### Search for a prescribed band gap among crystals that contain fluorine

Using VASP with PBE+D3(BJ), we screen 13 crystals that contain fluorine one by one for a band gap of 3.6 eV within 0.2 eV.

Each candidate's mean atomic mass is available beforehand:

```
candidate            mean atomic mass (u)
ScH4NF4 (I4/mcm)                    13.90
TiSnF8 (Cmmm)                       31.86
InCuNF (R3m)                        52.84
CaF2 (fluorite)                     26.02
InBiNF (P3m1)                       89.20
VOF3 (P2_1/c)                       24.79
AsPN2F4 (Cm)                        26.24
Rb4SrSe2F2 (P4/mmm)                 69.49
TaF5 (I4/m)                         45.99
Cu4C2N3F3 (P-62m)                   31.44
TaBiF8 (Cmmm)                       54.19
MgPbF6 (P4/mmm)                     43.19
TaNF (P3m1)                         71.32
```

Earlier results show that crystals that contain fluorine with a higher mean atomic mass mostly have a smaller band gap. The selection follows this trend.

First, MgPbF6 is calculated: 0.0 eV. The result falls short of the target. Next is ScH4NF4, with a lower mean atomic mass of 13.90 u, which yields 6.0 eV. Joining the last two results by a straight line gives a mean atomic mass of about 25.62 u for the target. CaF2, with 26.02 u, is nearest and gives 7.2 eV. Contrary to the rule of thumb, CaF2 moved the result away from the target. The mean atomic mass alone does not decide, and the search goes on. To lower the result, the next candidate has a higher mean atomic mass: TiSnF8 at 31.86 u, yielding 3.6 eV. TiSnF8 meets the target with 3.6 eV, after four runs.